Choosing the number of layers for a set band gap in CdCl2 (R-3m)

The task is to find the number of layers at which CdCl2 (R-3m) has a band gap of 5.303 eV, within 0.020 eV. The calculations use HSE06@PBE in GPAW. The structures were not relaxed with the method used here. They were relaxed with r2SCAN+D3(BJ) first. Results can be obtained at 1, 2, 3 and 5 layers only.

The first run is at 2 layers and gives 5.095 eV. The value is too low. A single run gives no direction, so the next try is at 1 layer. The result is 5.312 eV. This meets the target of 5.303 eV. The search took two runs.